## Finding the pressure that gives HfV4C3 (P6_3/mmc) a chosen mean nearest-neighbour distance

The task is to find the pressure at which HfV4C3 (P6_3/mmc) has a mean nearest-neighbour distance of 2.1455 Å, to within 0.0009 Å. The calculations use r2SCAN in VASP. Only the following settings are available for runs: 0, 2.5, 5 and 7.5 GPa.

The first run, at 0 GPa, gives 2.1517 Å.

Our current result is too high. We know that pressure usually brings the atoms closer together, and this tells us to move to 5 GPa. There the value is 2.1400 Å.

If the value changes linearly, the target lies at about 2.6 GPa. So we take 2.5 GPa, the nearest setting, and find 2.1457 Å.

We have reached the target of 2.1455 Å within the tolerance, which ends the search.

The following table gathers each run mentioned above, arranged in the order in which it was made.

```
pressure (GPa)  mean nearest-neighbour distance (Å)
0                                            2.1517
5                                            2.1400
2.5                                          2.1457
```